The task is to find, among 10 crystals of three elements, a crystal with a maximum zone-centre phonon frequency without LO shift of 182 cm⁻¹, give or take 20 cm⁻¹. We compute the candidates one by one with PET-MAD-S 1.6 in UPET 0.3.1. For all candidates, the mean atomic mass is known in advance:

| candidate | mean atomic mass (u) |
|---|---|
| Y3Si2F (P-4m2) | 57.0 |
| ScTiH4 (R-3m) | 16.1 |
| LaZnHg2 (Heusler) | 151.4 |
| SrZrN2 (R-3m) | 51.7 |
| Si8GeC3 (Cm) | 27.8 |
| ZrHf5N6 (P2/m) | 89.0 |
| NbPtRh2 (P4/mmm) | 123.5 |
| ZnPb3Se4 (R-3m) | 125.4 |
| TaGeC2 (P6_3mc) | 69.4 |
| HfTaAl4 (F-43m) | 77.9 |

For crystals of three elements, those with a higher mean atomic mass mostly have a lower maximum zone-centre phonon frequency without LO shift. We use this to choose the next candidate. The first candidate is Y3Si2F. Its maximum zone-centre phonon frequency without LO shift comes out as 337 cm⁻¹. Since the result is too high, the next candidate has a higher mean atomic mass: HfTaAl4, at 77.9 u, giving 543 cm⁻¹. This breaks the rule of thumb: HfTaAl4 lands further from the target. The mean atomic mass is only a rough guide. The search goes on. Since the result is too high, the next candidate has a higher mean atomic mass: NbPtRh2, at 123.5 u, giving 209 cm⁻¹. From the last two results, a straight line gives about 127.2 u for the mean atomic mass. We take ZnPb3Se4 (125.4 u) and get 171 cm⁻¹. That is the crystal we were after. The search ends.